Searching films with (101) faces for a given work function

The aim is to find, among 12 films with (101) faces, a crystal whose work function is 3.978 eV to within 0.060 eV. Candidates were calculated one after another using PBE in Quantum ESPRESSO 7.5. The mean nearest-neighbour distance of each candidate is known from earlier calculations and is listed in the table below.

```
candidate	crystal structure	film	mean nearest-neighbour distance (Å)
AgAu(101)	P4/mmm	7.2 Å	2.916
AgAu2Pt(101)	–	10 Å, Pt at the surface	2.855
Tl2Au(101)	I4/mcm	4.5 Å	2.846
Al2Cu(101)	I4/mcm	5.7 Å	2.490
Sn(101)	I4_1/amd	11.3 Å	2.981
KFe2As2(101)	I4/mmm	3.6 Å	2.543
Ca3Cu2Cl2O4(101)	I4/mmm	3.8 Å	2.194
YCo2B2(101)	I4/mmm	13.3 Å	2.140
SiGePb4(101)	P4/mmm	8.3 Å	2.998
AlPt(101)	P4/mmm	12.8 Å	2.612
Co2NiSi6(101)	I4/mmm	14.8 Å	2.302
CoNiSi4(101)	P4/mmm	6.2 Å	2.295
```

Among films with (101) faces, a larger mean nearest-neighbour distance has in earlier results mostly gone together with a smaller work function, and the search makes use of this.

Starting with KFe2As2(101), the result is 4.207 eV. The value lies above the target. AlPt(101), whose mean nearest-neighbour distance is larger at 2.612 Å, is therefore calculated next and gives 4.854 eV. Against the rule of thumb, AlPt(101) takes the result further from the target. This indicates that the mean nearest-neighbour distance does not account for everything, and the search is continued. The next candidate is SiGePb4(101), selected for its larger mean nearest-neighbour distance of 2.998 Å, since the previous value was too high. Its result is 3.704 eV. Linear estimate from the last two points: target at a mean nearest-neighbour distance of about 2.906 Å. Closest remaining candidate: AgAu(101), at 2.916 Å. Result: 4.741 eV. The last two results define a straight line. It reaches the target at a mean nearest-neighbour distance of about 2.976 Å. Among those left, Sn(101) is closest, at 2.981 Å, and gives 3.965 eV. This is the crystal that was looked for, and the search concludes after five runs.